Among 12 crystals that contain sodium, we look for a minimum direct gap of 3.1 eV, within 0.2 eV. Calculations with PBE in GPAW handle one candidate at a time. The atomic positions and cells come from an earlier relaxation with PBEsol. We already know the mean atomic mass of all candidates. Here it is:

```
candidate  structure  mean atomic mass (u)
NaHf2SbO6      I-42m                 59.77
NaLuS2          R-3m                 65.52
NaTlF2          R-3m                 66.34
NaAgCl2       P4/mmm                 50.44
NaH        rock salt                 12.00
NaTa3O8         Pmmn                 57.82
NaNbO3           R-3                 32.78
NaAgCl2        P-3m1                 50.44
Na5YSe2S2       P2_1                 42.59
NaZnAs        P4/nmm                 54.43
NaLiCl2         R-3m                 25.21
NaPTeSe         P3m1                 65.13
```

Past calculations on crystals that contain sodium point to a trend. A higher mean atomic mass mostly comes with a smaller minimum direct gap. This guides the choice of candidates.

Starting with NaNbO3, we get 4.1 eV.

That is too high, so the next candidate should have a higher mean atomic mass. The choice is NaAgCl2 (P4/mmm), whose mean atomic mass is 50.44 u. It gives 3.4 eV.

By a linear estimate, the target sits at a mean atomic mass of about 58.01 u. The best match left is NaTa3O8, whose mean atomic mass is 57.82 u. The calculation gives 3.2 eV.

The result falls within the tolerance. This is the crystal the search set out to find.